Volume per atom of K4Br2O (I4/mmm) as a function of strain along [110] under uniaxial stress

For K4Br2O (I4/mmm), the volume per atom depends on the strain along [110] under uniaxial stress. This search finds the strain along [110] under uniaxial stress that gives a volume per atom of 31.40 Å³, within 0.02 Å³. The calculations are done with r2SCAN in VASP. Calculations are restricted to the settings 0, +1, +2 and +3 %.

The starting setting is 0 %. The calculated value there is 31.26 Å³.

The value so far is too low. Since stretching a crystal usually gives it more volume, the next setting is taken from the side this points to. That setting is +2 %. It gives 31.53 Å³.

Fitting a straight line to the last two runs gives an estimate of +1.0 %. The run is made at +1 %, the nearest available setting. The result is 31.39 Å³.

This value lies within the tolerance. The search is complete after three runs.